Search among crystals of space group I-4m2 for a target maximum zone-centre phonon frequency without LO shift

Among 13 crystals of space group I-4m2, a crystal with a maximum zone-centre phonon frequency without LO shift of 282 cm⁻¹, within 7 cm⁻¹, is sought. Each maximum zone-centre phonon frequency without LO shift comes from a PBEsol+D3 calculation in SIESTA, done one candidate after another.

The mean atomic mass of each candidate is already known and is listed below.

| candidate | mean atomic mass (u) |
|---|---|
| Ga3SbAs2 | 80.1 |
| RbMg2AsSe | 57.6 |
| Hg5TeSe4 | 144.6 |
| Ga3As2N | 62.2 |
| GaIn2As3 | 87.4 |
| Zn2HgTe2Se | 110.9 |
| Ga3As2P | 65.0 |
| Mg2HgTe2Se | 97.2 |
| Zn3Te2S | 80.6 |
| Cd2PbS3 | 88.0 |
| Cd5TeSe2S2 | 91.2 |
| Mg3Te2S | 60.0 |
| Al2GaAs3 | 58.1 |

For crystals of space group I-4m2, earlier results indicate that the maximum zone-centre phonon frequency without LO shift is mostly lower where the mean atomic mass is higher, which informs the choice of candidate.

The search begins with Ga3As2P, which gives 356 cm⁻¹. Too high. Next comes Cd5TeSe2S2, whose mean atomic mass is higher at 91.2 u, and it gives 298 cm⁻¹. Using a straight line through the last two results, the target mean atomic mass is about 98.4 u. Among the remaining candidates Mg2HgTe2Se is closest, at 97.2 u, and yields 284 cm⁻¹. With the target of 282 cm⁻¹ met within the tolerance, this crystal is the one that was looked for.